Screening of crystals of space group Fd-3m for a target lattice parameter a

Among 10 crystals of space group Fd-3m, which one reaches a lattice parameter a of 10.979 Å within 0.100 Å? rSCAN calculations in VASP 6.6.1 test one candidate at a time. The mean atomic mass of the candidates, known in advance, is listed below.

| candidate | mean atomic mass (u) |
|---|---|
| V2Si2O7 | 25 |
| SnS2 | 61 |
| SnTe2 | 125 |
| Zr3N4 | 47 |
| TiS2 | 37 |
| Sn3N4 | 59 |
| Al2Si2O7 | 20 |
| Sc2Si2O7 | 23 |
| Zr3ZnCu2 | 78 |
| Hf3N4 | 84 |

Earlier results for crystals of space group Fd-3m show that those with a higher mean atomic mass mostly have a larger lattice parameter a. This guides the choice among the candidates.

1. The calculation for Zr3ZnCu2 comes first and yields 11.849 Å.
2. The value is too high. With a lower mean atomic mass of 47 u, Zr3N4 is next and gives 9.130 Å.
3. A linear estimate from the last two results points to a mean atomic mass of about 68 u. The closest remaining candidate is SnS2, at 61 u, which gives 10.419 Å.

The search ends without a match. From the results so far and the rule that guided the search, the wanted crystal should have a mean atomic mass between 61 u and 78 u, yet no untried candidate falls in that range. The closest result was 10.419 Å, for SnS2.